The task is to find the pressure at which SiGe2Sn (Pmm2) has a lattice parameter b of 4.1261 Å, to within 0.0040 Å. The calculations use PET-MAD-S 1.6 in UPET 0.3.1. Only the following settings are available for runs: 0, 1, 2, 3 and 4 GPa.

The run at 0 GPa comes first and gives 4.1397 Å. The value so far is too high. Since pressure usually shortens the lattice parameters, the next setting should be 1 GPa. The run at 1 GPa gives 4.1174 Å. We are left with two neighbouring settings, 0 GPa and 1 GPa, whose results bracket the target of 4.1261 Å without either falling within the tolerance. The closer result belongs to 1 GPa: 4.1174 Å. A straight line through both results meets the target at about 0.6 GPa.